To find the pressure that brings the lattice parameter a of Mg4HfSiO8 (C2/m) to 10.1601 Å within 0.0200 Å, runs with r2SCAN in VASP are made at several settings. Runs could be performed at 0, 4, 8, 12 and 16 GPa and at no other settings.

A first calculation at 0 GPa gives 10.3149 Å. Here the value was too high, and pressure usually shortens the lattice parameters. The next setting chosen on that basis was 8 GPa, giving 10.1509 Å. Since this is within the tolerance of the target value, the search was complete after two runs. By interpolation, the value would be exactly 10.1601 Å at about 7.55 GPa.